The task was to find the pressure that brought the lattice parameter a of K3NaS2O8 (P-3m1) to 5.713 Å, within 0.020 Å. Calculations were done with PBE in SIESTA. The search was limited to the settings for which runs were possible, namely 0, 2.5, 5, 7.5 and 10 GPa.

At 5 GPa, the first result was 5.529 Å. 2.5 GPa came next and gave 5.612 Å. It was chosen because the value had been too low and pressure usually shortens the lattice parameters. Following a straight line through the previous two runs to about -0.5 GPa, we ran at the nearest setting, 0 GPa, and obtained 5.720 Å. This was within the tolerance, and the search ended after three runs.

The runs are listed below in the order in which they were done.

```
pressure (GPa),a (Å)
5,5.529
2.5,5.612
0,5.720
```